The aim is to find the biaxial strain in the (0001) plane at which Ru2B3 (P6_3/mmc) has a mean nearest-neighbour distance of 2.0488 Å, within 0.0005 Å. The runs use PET-MAD-S 1.6 in UPET. Calculations are available only at -1, -0.5, 0, +0.5 and +1 %.

At 0 %, the first result is 2.0507 Å.

So far the value was too high. The search moved to -0.5 % because stretching a crystal usually moves its atoms apart. This run gave 2.0489 Å. The value is within the tolerance of the target, so the search stopped.